The question is which thickness of a film with (001) faces gives SiO2 (rutile) an electron affinity of 4.250 eV, allowing a deviation of 0.030 eV. I answer it with VASP 6.6.1, at the PBEsol level. Only the settings 4, 6.7, 9.4 and 12.1 Å are open to calculation.

At 4 Å the result is 4.949 eV. I began at an extreme setting, and the value came out too high. That leaves the settings on a single side, and of these I take 6.7 Å next. The result is 4.478 eV. The change was in the right direction but too small, so I take 12.1 Å next and obtain 4.166 eV. I choose 9.4 Å next, a setting between 6.7 Å and 12.1 Å, whose results enclose the target. It yields 4.244 eV. The result falls inside the tolerance, and I stop the search at this point.

I list all runs described above in the order in which I made them.

```
thickness (Å)	electron affinity (eV)
4	4.949
6.7	4.478
12.1	4.166
9.4	4.244
```